Screening crystals of space group P1 by maximum atomic spin moment

I searched 9 crystals of space group P1 for a maximum atomic spin moment of 0.9 μB, allowing 0.1 μB. The calculations were made with PBEsol in the unnamed plane-wave code, one candidate after another. For each candidate, the volume per atom has been calculated previously and is given in the following table.

```json
[
  {"candidate": "HfMn3Fe3Si4Ge2", "volume per atom (Å³)": 12.47},
  {"candidate": "Ti5V3O16", "volume per atom (Å³)": 10.37},
  {"candidate": "Al3Co8Si5", "volume per atom (Å³)": 10.99},
  {"candidate": "HfMn3Fe3Si5Ge", "volume per atom (Å³)": 12.32},
  {"candidate": "FeGe2Te2Se", "volume per atom (Å³)": 22.41},
  {"candidate": "CoCu2Ag2Rh3", "volume per atom (Å³)": 13.52},
  {"candidate": "Ti2NbVO8", "volume per atom (Å³)": 10.58},
  {"candidate": "GaFe2AgTe4", "volume per atom (Å³)": 27.51},
  {"candidate": "ZrTiV2O8", "volume per atom (Å³)": 10.35}
]
```

Among crystals of space group P1, a larger volume per atom has mostly gone together with a larger maximum atomic spin moment in earlier results, and this guided the search. The search began with CoCu2Ag2Rh3, which gave 1.8 μB. Since this exceeds the target, I turned to a crystal with a smaller volume per atom, namely ZrTiV2O8 (10.35 Å³), and obtained 0.9 μB. The search can stop here, as this crystal matches the target value, 0.9 μB.